Finding a wanted maximum atomic spin moment among crystals of space group P4/mmm that contain palladium

We search 11 crystals of space group P4/mmm that contain palladium for a maximum atomic spin moment of 3.330 μB, within 0.060 μB. Each candidate is calculated in turn with LDA in Quantum ESPRESSO. The crystal structures were relaxed beforehand with PBEsol.

Earlier calculations give the density of states near the Fermi level for each candidate. These values are listed below.

```
candidate,DOS within 0.2 eV of the Fermi level (states/eV per atom)
FePdPt2,1.2
FePd,0.7
Co3Pd,1.1
FeCo2Pd,0.9
MnFePd6,0.8
TiFePd6,0.6
Fe5Co2PdPt2,1.6
Fe6NiPd,1.0
NiPd,1.7
CoPd,1.3
Fe2CoPd,1.0
```

Earlier results for crystals of space group P4/mmm that contain palladium show that those with a higher density of states near the Fermi level mostly have a smaller maximum atomic spin moment. This guides the choice.

The first candidate is Co3Pd. Its maximum atomic spin moment comes out at 1.761 μB. The value is below the target, so we pick a lower density of states near the Fermi level. TiFePd6 has 0.6 states/eV per atom and gives 3.337 μB. That is within the tolerance, so this crystal is the one sought. The search took two runs.